Out of 8 sheets that contain selenium, one is sought whose maximum atomic spin moment equals 2.379 μB within 0.100 μB. The maximum atomic spin moment is computed candidate by candidate with rVV10 in the unnamed code.

The table below lists the density of states near the Fermi level for each candidate. These values come from earlier calculations.

\begin{tabular}{lrr}
\hline
candidate & form & DOS within 0.2 eV of the Fermi level (states/eV per atom) \\
\hline
Fe2P2Se3S3 & 2 layers & 0.607 \\
VCr2Te4Se2 & 2 layers & 0.539 \\
Mn2SbPSe6 & single layer & 0.341 \\
VCrP2Se8 & 2 layers & 0.399 \\
CrSe2 & turned 180°, Se over Cr & 0.755 \\
Nb3ReSe8 & 2 layers & 0.474 \\
ZrHfV2Se8 & single layer & 0.481 \\
MnPSe3 & single layer & 0.247 \\
\hline
\end{tabular}

Among sheets that contain selenium, a higher density of states near the Fermi level mostly goes with a smaller value of the maximum atomic spin moment, according to earlier results. The search uses this relation.

For the first candidate, Fe2P2Se3S3, the maximum atomic spin moment is 3.223 μB. The result is above the target. Moving to a higher density of states near the Fermi level leads to CrSe2, whose density of states near the Fermi level is 0.755 states/eV per atom. The calculation gives 2.368 μB. This is the crystal that was looked for. No further candidate needs to be examined.